### Finding a given lattice thermal conductivity at 300 K among crystals that contain copper

The task is to find, among 11 crystals that contain copper, one with a lattice thermal conductivity at 300 K of 18.69 W/(m K), within 0.70 W/(m K). Candidates are calculated one by one with PET-OMat-S in UPET. The table lists the mean atomic mass of each candidate, which is already known:

```
candidate,mean atomic mass (u)
CuInS2 (I-42d),60.6
AlCuO2 (R-3m),30.6
Cu2ZnSnS4 (P-42m),54.9
Li2CuSb (F-43m),49.8
GaCuHg2Te4 (I-4),130.6
ScIn2Cu3O6 (C2/m),46.8
CuBSe2 (I-42d),58.1
InCuSe2 (I-42d),84.1
GaCuO2 (P6_3/mmc),41.3
CuSbS2 (Pnma),62.4
AlIn2Cu3O6 (C2/m),45.3
```

Among crystals that contain copper, those with a higher mean atomic mass mostly have a lower lattice thermal conductivity at 300 K. We use this trend to choose the next candidate.

1. For the first candidate, CuInS2, the lattice thermal conductivity at 300 K is 7.22 W/(m K).
2. The value falls short. A lower mean atomic mass should help, so GaCuO2 (P6_3/mmc) (41.3 u) is next. It gives 17.23 W/(m K).
3. Below target. We move to a lower mean atomic mass and calculate AlCuO2, at 30.6 u. This gives 47.20 W/(m K).

The range from 30.6 u to 41.3 u is where the wanted mean atomic mass should lie. That range follows from the results so far and the rule that guided the search. It contains no untried candidate. The closest result was 17.23 W/(m K), for GaCuO2 (P6_3/mmc). The search ends here without a match.